Determining the share of Ti replaced by Hf that yields a target volume per atom in Y2Ti2O7 (Fd-3m)

For Y2Ti2O7 (Fd-3m), the share of Ti replaced by Hf is to be found at which the volume per atom equals 12.292 Å³ within 0.060 Å³. To this end, a series of calculations is performed in VASP with PBEsol. Runs were possible at 0, 25, 50, 75 and 100 % only, and the discussion below is confined to these settings.

At 0 %, the initial calculation yields a value of 11.540 Å³. With the initial run placed at the end of the range and its result lying below the target, every remaining candidate setting lies on a single side. Of these, 50 % is taken next, and it gives 12.138 Å³. The previous step brought the value closer to the target without reaching it. Continuing in the same direction, a run at 75 % yields 12.435 Å³. Although the target of 12.292 Å³ falls between the results obtained for 50 % and 75 %, which are neighbouring settings, neither result lies within the tolerance. Of the two, 75 % comes closest, giving 12.435 Å³. A straight line drawn between the two results would meet the target at roughly 63 %.